**Strain along [100] under uniaxial stress needed for a chosen density in Nb2Pd3Se8 (Pbam)**

At which strain along [100] under uniaxial stress does the density of Nb2Pd3Se8 (Pbam) reach 6.771 g/cm³, within 0.008 g/cm³? We answer this with PET-OMat-S+D3(BJ) calculations in UPET 0.3.1. The available settings are -3.6, -2.4, -1.2 and 0 %. No other settings can be run.

A first calculation at 0 % returns 6.715 g/cm³. The value so far is too low. Since stretching a crystal usually lowers its density, the next setting is -1.2 %. It gives 6.757 g/cm³. Still short of the target. We go on to -2.4 %, which gives 6.796 g/cm³. Neighbouring settings -2.4 % and -1.2 % bracket the target of 6.771 g/cm³. Neither result is close enough. The nearer one is -1.2 %, with 6.757 g/cm³. A straight line between them meets the target at about -1.6 %.